MgZnSe2 (R3m): band gap as a function of biaxial strain in the (10-10) plane

The question is at which biaxial strain in the (10-10) plane the band gap of MgZnSe2 (R3m) reaches 1.421 eV, within 0.010 eV. Calculations with LDA in SIESTA 5.4.2 answer it. Before these calculations, all structures were relaxed with HSE06. Runs are available only at the following settings: 0, +0.8, +1.6 and +2.4 %.

The search starts at 0 %. The value there is 1.577 eV.
The opening run used the extreme setting at one end. Its value lay above the target. The remaining candidates all lie on one side of it. Of these, +0.8 % comes next. It yields 1.496 eV.
A straight line through the last two runs reaches the target at about +1.54 %. The nearest available setting is +1.6 %. It gives 1.415 eV.
The result matches the target of 1.421 eV within the tolerance. The search stops after three runs.